The thickness of a film with (10-10) faces is adjusted until the mean nearest-neighbour distance of MoN (P6_3/mmc) lies within 0.002 Å of 2.108 Å. Each run uses PBEsol as implemented in Quantum ESPRESSO. The search is restricted to 4.9, 7.4, 9.8 and 12.3 Å, since runs are possible at these settings alone.

The search begins at 4.9 Å, which gives 2.068 Å. The first run was made at an extreme setting. Its result was too low. This left only the settings on one side as candidates. The next choice was 7.4 Å, which gave 2.103 Å. A larger step in the same direction is needed. The run at 12.3 Å gives 2.114 Å. The target lies between the results at 7.4 Å and 12.3 Å. The next run is therefore at 9.8 Å, between the two. It gives 2.109 Å. The result meets the target of 2.108 Å within the tolerance. No further run is needed, and the search ends after four runs.